### Finding the share of Te replaced by Se that gives BeTe (zinc blende) the wanted static permittivity

The aim is to find the share of Te replaced by Se at which BeTe (zinc blende) reaches a static permittivity of 8.15, to within 0.04. We use PBEsol calculations, run in Quantum ESPRESSO. We can only run the calculation at 0, 25, 50, 75 and 100 %.

Our first run is at 0 % and gives 8.63. A first run at the outermost setting gave a value that was too high. The only way to go from there is toward the other end, so we tried 25 % next and got 8.56. The last step went the right way but not far enough, so we go further, to 50 %. That gives 8.41. From a straight line through the two latest points, the target should lie near 93 %. At 100 %, the nearest available setting, we get 7.77. Following a straight line through the last two runs, the target falls at about 70 %. So the next run is at 75 %, the nearest available setting, giving 8.14. With that, the result is within the tolerance and the search is done.